Among 11 crystals that contain yttrium, the one with a band gap of 1.0 eV, within 0.2 eV, was sought. The band gap was calculated for one candidate at a time with r2SCAN in VASP.

The formation energy of each candidate, as known from earlier calculations, is listed in the following table.

| candidate | formation energy (eV/atom) |
|---|---|
| Y2Mg3Zn5 (Amm2) | -0.172 |
| YNbO4 (P-4m2) | -3.272 |
| YAlAs2 (P3m1) | -0.822 |
| YAl4N5 (I4/mmm) | -1.314 |
| Y2Te2Se (P-6m2) | -1.643 |
| YScGa2O6 (P-3m1) | -2.987 |
| YAl3C3 (P6_3/mmc) | -0.502 |
| LaY3Ta2Nb2O16 (C2) | -3.543 |
| YScN2 (P4/nmm) | -2.061 |
| Y3AlF12 (Im-3m) | -4.216 |
| Y2ScAlO6 (P4/mmm) | -3.450 |

For crystals that contain yttrium, earlier results indicate that the band gap is mostly smaller where the formation energy is higher. This was taken into account when the candidates were chosen.

The calculation for Y2ScAlO6, taken first, gave 2.9 eV. A crystal with a higher formation energy was needed after this high value, and Y2Te2Se, at -1.643 eV/atom, was calculated, giving 0.9 eV. The result matches the target of 1.0 eV, and the search among the crystals was ended.